The pressure that brings the density of ScGa2InO6 (P3m1) to 5.672 g/cm³ ± 0.009 g/cm³ is sought, using PBEsol in VASP. The answer must come from runs at 0, 2, 4 and 6 GPa, since these are the only settings that can be computed.

At 2 GPa, the result is 5.736 g/cm³. The value is too high. Since pressure raises the density, the next run uses 0 GPa, which gives 5.673 g/cm³. The result lies within the tolerance, and no further runs are needed.